I looked for the strain along [110] under uniaxial stress at which the volume per atom of AlIn2As3 (I-4m2) comes to 26.235 Å³, within 0.010 Å³, using PBEsol in VASP. The available settings for runs are -3, -2, -1 and 0 %, and no others.

At 0 %, the first run gives 26.311 Å³.
The value so far is too high. Since stretching a crystal usually gives it more volume, the next run was -1 %, which gave 26.234 Å³.
This meets the target of 26.235 Å³ within the tolerance, and the search stops after two runs.